The question here is at which biaxial strain in the (10-10) plane the mean nearest-neighbour distance of SiSn7 (P3m1) reaches 2.7514 Å, within 0.0010 Å. We answer it with r2SCAN calculations in VASP 6.6.1. Only a fixed set of settings is available for runs, namely -0.75, 0, +0.75 and +1.5 %.

At 0 %, the first calculation gives 2.7458 Å. So far the result is too low. The physics helps here: stretching a crystal usually moves its atoms apart. Following that, we go to +1.5 %, which gives 2.7586 Å. A straight line through the last two runs reaches the target at about +0.66 %. The nearest available setting is +0.75 %, which gives 2.7517 Å. With that, the result is inside the tolerance and no further runs are needed.